**Finding the biaxial strain in the (001) plane that gives CsCl (CsCl type) a chosen static permittivity**

Using PBE in VASP, we look for the biaxial strain in the (001) plane that brings the static permittivity of CsCl (CsCl type) to 11.17, within 0.06. Any answer must be taken from the settings that can actually be run, which are 0, +0.5, +1 and +1.5 %.

Starting at 0 %, the result is 10.01. The first run used the setting at one end of the range, and its value came out too low. That leaves only the settings on one side, so +1 % is tried next. It gives 10.70.

From a straight line through the last two runs, the target should lie near +1.68 %. A run at +1.5 %, the nearest setting on offer, gives 11.18. That is within the tolerance, and the search is complete.